Which of 11 crystals that contain antimony has a Debye temperature of 366.8 K, within 10.0 K? Candidates are calculated one at a time with PBEsol in GPAW 26.7.0.

The following table gives the mean nearest-neighbour distance of every candidate. These values come from earlier calculations.

```
candidate,mean nearest-neighbour distance (Å)
ZnSnSb2 (I-42d),2.669
K2TaSbO6 (Fm-3m),2.151
Ba2SbF (P4/mmm),2.929
In4Sb3P (P-43m),2.674
Al5SbAs4 (Imm2),2.480
AlIn3Sb4 (Pmm2),2.737
B3SbAs2 (I-4m2),2.112
Al2BSbAs2 (I-4m2),2.358
GaSb (wurtzite),2.642
BSbO4 (I-4),1.542
In3SbAs2 (I-4m2),2.674
```

The choice was guided by earlier results for crystals that contain antimony, in which a larger mean nearest-neighbour distance mostly comes with a lower Debye temperature. The search begins with GaSb, which gives 250.2 K. The value is below the target, and Al5SbAs4, with a smaller mean nearest-neighbour distance of 2.480 Å, is tried next. It gives 355.4 K. From the last two results, a linear estimate gives roughly 2.462 Å for the mean nearest-neighbour distance. The candidate left that comes nearest is Al2BSbAs2 (2.358 Å). It gives 362.5 K. This crystal is therefore the one that was looked for.